Finding the right biaxial strain in the (0001) plane for a chosen mean nearest-neighbour distance in SnPbTeS (R3m)

At which biaxial strain in the (0001) plane does the mean nearest-neighbour distance of SnPbTeS (R3m) reach 2.959 Å, within 0.002 Å? Calculations with PBEsol in GPAW can answer this. Runs were possible at a fixed set of settings only. These were -1.2, 0, +1.2 and +2.4 %.

At 0 %, the calculation gives 2.969 Å.

The search tries -1.2 % next and gets 2.958 Å. The reason for this choice is simple. The value was too high, and stretching a crystal usually moves its atoms apart.

That is within the tolerance, and the search ends.

The runs suggest, by interpolation, that 2.959 Å itself is reached at about -1.09 %.